Matching a target mean nearest-neighbour distance in Sn (diamond) through the strain along [111] under uniaxial stress

To find the strain along [111] under uniaxial stress at which the mean nearest-neighbour distance of Sn (diamond) comes to 2.884 Å (within 0.001 Å), I ran PET-OMat-S calculations in UPET. Runs were only possible at -2, -1, 0, +1 and +2 %, so the answer is limited to those points.

The first run, at 0 %, gives 2.881 Å. So far the result is too low, and stretching a crystal usually moves its atoms apart. That points to +2 %, and running it gave 2.888 Å. Linearly, the last two runs point to about +0.9 %. I used +1 %, the nearest setting, and got 2.884 Å. Close enough: the result is within tolerance, and three runs were needed in total.

Below is each run mentioned above, listed in the order it was made.

```
strain (%),mean nearest-neighbour distance (Å)
0,2.881
2,2.888
1,2.884
```